With PBE in the unnamed plane-wave code, the substitution energy of 14 point defects in crystals that contain aluminium is calculated in turn to find one within 0.10 eV of 1.17 eV. For each candidate, the distance to the site's neighbours is known from earlier calculations:

```
candidate     crystal structure                      defect  mean distance to neighbours (Å)
Al4Ga4Sb5As3                 Cm   P-doped, cell of 32 atoms                           2.4569
Al5As3P2                    R3m  Sn-doped, cell of 30 atoms                           2.6208
Al2AsP                       Cm  Te-doped, cell of 48 atoms                           2.7015
Al8CoCuRu2               P4/mmm  Fe-doped, cell of 48 atoms                           2.5001
Ti2AlPt2P                   R3m  Au-doped, cell of 24 atoms                           2.6485
AlGaBAs3                   P3m1  Si-doped, cell of 54 atoms                           2.3777
AlInO3                      R3c  Si-doped, cell of 40 atoms                           1.8488
Al2In6AsN7                   Cm  Pb-doped, cell of 32 atoms                           2.3315
Mg5Al3                     Amm2  Zn-doped, cell of 64 atoms                           3.0417
AlBSb2                      R3m  Ge-doped, cell of 28 atoms                           2.7804
Zn2Al3InO8                   Cm  Cu-doped, cell of 28 atoms                           1.9836
ScAlGa4N6                    Cm   C-doped, cell of 36 atoms                           2.0525
AlCuSiSe4                  Ama2  Ag-doped, cell of 42 atoms                           2.6147
AlGaCu2Se4                  I-4  Sb-doped, cell of 32 atoms                           2.5705
```

For point defects in crystals that contain aluminium, earlier results link a larger distance to the site's neighbours to lower values of substitution energy in most cases, which guides the choice of candidate. Calculated first, Sn-doped Al5As3P2 gives 2.42 eV. This is above the target. A candidate with a larger distance to the site's neighbours should help, and Ge-doped AlBSb2 has one, at 2.7804 Å. Its result is -0.97 eV. Linear estimate from the last two results: a distance to the site's neighbours of about 2.6796 Å. Next is Te-doped Al2AsP, nearest at 2.7015 Å, giving 1.15 eV. Being close enough to 1.17 eV, this crystal ends the search.